# Tuning the band gap of Ge3Sn5O8 (P4mm) by biaxial strain in the (001) plane

Calculations with vdW-DF-cx in SIESTA are used to find the biaxial strain in the (001) plane at which the band gap of Ge3Sn5O8 (P4mm) comes to 0.71 eV, to within 0.02 eV. Prior to these calculations, the structures had been relaxed with rev-vdW-DF2. Calculations are available only at -2.4, -1.2, 0, +1.2 and +2.4 %.

The first run, at 0 %, gives 0.48 eV. The value lies below the target, but with only one point the direction in which to proceed is undetermined. A run at -2.4 % gives 0.24 eV.

On a linear estimate from the last two points, the target would be met at about +2.3 %. A run at +2.4 %, the nearest setting available, gives 0.72 eV. This is within the tolerance of the target, and the search ends here.